Screening crystals of space group R32 for a target transverse speed of sound

This search looks for a transverse speed of sound of 5.24 km/s, within 0.08 km/s, among 11 crystals of space group R32. Each candidate is calculated in turn, using HSE06 in the unnamed plane-wave code. Below is the volume per atom for each candidate. These values come from earlier calculations.

```
candidate	volume per atom (Å³)
TaV2N3	9.171
Ta2VN3	9.967
VW2N3	9.484
Al2W3Mo3	15.081
Al2Ru3Mo3	14.239
TaNb2N3	10.663
TaW2N3	10.240
Pd3Se2	18.781
VMo2N3	9.347
Al5Mo	15.179
TaMo2N3	10.143
```

The search relies on a rule for crystals of space group R32. From earlier results, those with a larger volume per atom mostly show a lower transverse speed of sound.

First candidate: TaMo2N3. Result: 4.31 km/s. Too low. We pick a candidate with a smaller volume per atom, TaV2N3 (9.171 Å³). The result is 5.27 km/s. This is the crystal the search looked for.